Selection of a crystal from crystals that contain yttrium for a set volume per atom

A search was made among 12 crystals that contain yttrium for a volume per atom of 11.4 Å³, within 0.4 Å³, with each candidate calculated in turn using PBEsol in VASP.

The mean atomic mass of each candidate was already known and is listed in the following table.

```
candidate	mean atomic mass (u)
La2YAl3O9 (Cmmm)	39
YSc2In2N5 (C2/c)	48
La5YO9 (P3m1)	62
NaLi2Y3S6 (C2/m)	41
Y6ScGaN8 (C2/m)	48
Y5InN6 (C2/m)	54
YSc3GaN5 (Cm)	36
Y4As2Te3 (P-6m2)	99
RbYO2 (R-3m)	52
YSc2AlN4 (R-3m)	33
YP2 (P6/mmm)	50
YScO3 (R-3c)	36
```

Among crystals that contain yttrium, a higher mean atomic mass had been found mostly to go with a larger volume per atom in earlier results. The search made use of this trend. The first candidate was NaLi2Y3S6, whose volume per atom came out as 20.5 Å³. To lower the result, a candidate with a lower mean atomic mass was selected, namely YSc2AlN4 (33 u). It gave 11.2 Å³. The value agreed with the target of 11.4 Å³, so this crystal was taken as the one sought.